Calculations with PBE in VASP serve to establish the pressure at which ZrTiSi2 (Pmmm) attains a Fermi velocity of 5.069 ×10⁵ m/s, within 0.040 ×10⁵ m/s. The available runs are restricted to the settings 0, 3, 6, 9 and 12 GPa.

At 12 GPa, the first run yields 5.194 ×10⁵ m/s. Because the initial run was made at the extreme setting and its value was too high, the search could continue in one direction only. At 6 GPa the value is 4.892 ×10⁵ m/s.

From the last two runs, a linear estimate puts the target at approximately 9.5 GPa. The next run is therefore at 9 GPa, the nearest setting available, and gives 5.074 ×10⁵ m/s. The result agrees with the target of 5.069 ×10⁵ m/s within the tolerance, so no further run is needed.